# A search among crystals of space group Fm-3m that contain fluorine for a chosen longitudinal speed of sound

Among 8 crystals of space group Fm-3m that contain fluorine, we look for a longitudinal speed of sound of 5.3 km/s, within 0.1 km/s. Calculations with SevenNet-l3i5 in SevenNet 0.13.0 test the candidates one after another.

The mean atomic mass of each candidate is already known:

| candidate | mean atomic mass (u) |
|---|---|
| Na6Te2ClO8F | 31.98 |
| HfZnF6 | 44.73 |
| RbKCa2F6 | 31.87 |
| RbKMg2F6 | 28.72 |
| RbKCd2F6 | 46.34 |
| KNaZn2F6 | 30.68 |
| Na6Se2ClO8F | 26.57 |
| K2MgZnF6 | 28.19 |

We can use a trend here. Earlier results for crystals of space group Fm-3m that contain fluorine show that the longitudinal speed of sound is mostly lower where the mean atomic mass is higher. This points to the next candidate.

First up: RbKMg2F6, with a longitudinal speed of sound of 5.9 km/s. Too high. We move to a higher mean atomic mass and pick Na6Te2ClO8F (31.98 u). The result is 4.0 km/s. By a straight line through the last two points, the target needs a mean atomic mass near 29.75 u. KNaZn2F6 is closest, at 30.68 u, and gives 5.6 km/s. Next comes a linear estimate: a mean atomic mass of about 30.92 u. That points to RbKCa2F6, whose mean atomic mass is 31.87 u. It gives 5.3 km/s. That is close enough to 5.3 km/s. The search ends after four runs.